The task was to set the pressure so that RuMoCN (P-6m2) had a lattice parameter a of 2.8545 Å, within 0.0010 Å. Calculations with MACE-MPA-0 in MACE 0.3.16 answered it. Runs were possible only at 0, 2, 4 and 6 GPa.

We started at 0 GPa. The result was 2.8629 Å.

We had a value that was too high. The physics was clear: pressure usually shortens the lattice parameters. So 4 GPa came next. Its result was 2.8479 Å.

From the last two runs, a straight line gave about 2.2 GPa. We took 2 GPa, the closest available. It gave 2.8552 Å.

The result was close enough to the target of 2.8545 Å. The search ended after three runs.